The question is which of 13 crystals that contain oxygen has a volume per atom of 10.34 Å³, within 0.20 Å³. The volume per atom is calculated for one candidate at a time with PBE+U in VASP. The table below lists the mean atomic mass of each candidate, which is known in advance.

| candidate | mean atomic mass (u) |
|---|---|
| LuScFe2O6 (P1) | 42.76 |
| Na4Cr3CoO8 (P2/m) | 27.18 |
| Cr2InBiO6 (R3) | 52.38 |
| Na2V2B2O7 (P-31c) | 21.65 |
| Sr2SmFeO5 (Cmc2_1) | 51.27 |
| MnAlFeO4 (Pnma) | 28.82 |
| SrTi4Fe3O12 (Im-3) | 31.93 |
| Ba2VAuO6 (I4/mmm) | 61.86 |
| V2FeO3F6 (C2) | 26.64 |
| BaDyFe4O7 (P2_1) | 48.86 |
| Ba2MnSn2O7 (P-42_1m) | 56.58 |
| Rb2Zn4Ni2O7 (P4_2/mnm) | 44.12 |
| FeNi3Ge2O8 (P2_1/c) | 36.08 |

Among crystals that contain oxygen, the earlier results show a trend: a higher mean atomic mass mostly comes with a larger volume per atom. This tells us where to look. The first candidate, BaDyFe4O7, gives 14.40 Å³. That is too high, so the next candidate should have a lower mean atomic mass: Na4Cr3CoO8, with 27.18 u. It gives 10.45 Å³. So this is the one, and the search ends after two runs.